I had 13 crystals that contain zinc and wanted one with a band gap of 3.5 eV, give or take 0.1 eV. Using PBE in Quantum ESPRESSO 7.5, I calculated the band gap for one candidate after another. The geometries were relaxed beforehand, using PBEsol.

The table gives the mean atomic mass of each candidate, which I knew beforehand:

```
candidate,mean atomic mass (u)
Zn2TeS (R3m),72.6
Zn6Cd2TeSeS6 (Pm),63.5
ZnAlGaO4 (R3m),32.3
Zn3Au3GeSn (Pm),122.3
HfZnO3 (R3c),58.4
MgZnNi (Imma),49.5
Zn2PI (P-6m2),72.2
ZnPbSeS (P4/mmm),95.9
ZnSiO3 (Ibam),28.3
MgZn2O3 (I-4m2),33.8
Zn2TeSe (R3m),84.3
LaZnNi2 (P6_3/mmc),80.4
MgZn3Si4O12 (C2),26.2
```

In earlier results for crystals that contain zinc, a higher mean atomic mass is mostly paired with a smaller band gap. I used that pattern to decide which candidate to try.

1. First up is LaZnNi2, with a band gap of 0.0 eV.
2. The result is below the target, so I picked MgZn3Si4O12, whose mean atomic mass is lower at 26.2 u. It gives 3.9 eV.
3. Drawing a straight line through the last two results, I expect the target near a mean atomic mass of 31.8 u. The closest candidate left is ZnAlGaO4, at 32.3 u, which gives 2.0 eV.
4. Fitting a straight line to the last two results suggests a mean atomic mass of about 27.5 u. The nearest remaining candidate, ZnSiO3 with 28.3 u, gives 3.5 eV.

This is the crystal I was looking for, and the search ends after four runs.